The strain along [1-100] under uniaxial stress at which the volume per atom of TiPt2Se6 (P-3m1) reaches 20.575 Å³, within 0.010 Å³, is sought. It is determined by calculations with PBE+D3(BJ) in VASP 6.6.1. Only the settings -1.2, 0, +1.2 and +2.4 % can be used for runs.

The search is begun at 0 %, where 20.489 Å³ is found.

A value that is too low has been obtained up to this point. Given that stretching a crystal usually gives it more volume, the next run is made at +1.2 %. The result is 20.570 Å³.

The result agrees with the target, 20.575 Å³, to within the tolerance. The search is therefore stopped.